At which pressure does the lattice parameter b of Hf2SnSe6 (Immm) reach 6.8578 Å, within 0.0040 Å? Calculations with MACE-MPA-0 in MACE answer this question. For this search, the permitted settings are 0, 1, 2 and 4 GPa and no others.

Starting at 2 GPa, the calculation yields 6.8136 Å. Because pressure usually shortens the lattice parameters, a value that is too low calls for a move toward 0 GPa. The run there gives 6.8553 Å. That is close enough to 6.8578 Å, so the search stops after two runs.